**A search over pressure for a chosen density of LaScO3 (P3m1)**

Calculations with PBEsol in VASP were used to determine at which pressure the density of LaScO3 (P3m1) came to 5.92 g/cm³, within 0.02 g/cm³. The calculations were restricted to the settings 0, 3, 6 and 12 GPa, and no other values were accessible.

The search began at 3 GPa, which gave 5.81 g/cm³. At this stage the result was too low. It is known that pressure raises the density, so the search moved to 12 GPa. There the value was 6.15 g/cm³.

A straight line through the last two runs reached the target at about 5.9 GPa. The nearest available setting was 6 GPa, which gave 5.93 g/cm³. The search was therefore finished, having reached 5.92 g/cm³ within the tolerance.

For reference, the runs were gathered in the following table in chronological order.

| pressure (GPa) | density (g/cm³) |
|---|---|
| 3 | 5.81 |
| 12 | 6.15 |
| 6 | 5.93 |